# Adjusting the strain along [1-100] under uniaxial stress to obtain a target volume per atom for Mg2Cu (P6_222)

The aim was to find the strain along [1-100] under uniaxial stress at which the volume per atom of Mg2Cu (P6_222) reached 17.930 Å³ within 0.020 Å³. This was determined from PET-MAD-S 1.6 calculations in UPET 0.3.1. The grid of settings comprised -2, -1, 0, +1 and +2 % only.

The search began at 0 %, where the value was 17.737 Å³. Because stretching a crystal usually gives it more volume, and the result up to that point was too low, +2 % was chosen next. It gave 17.926 Å³. This was within the tolerance, and the search ended.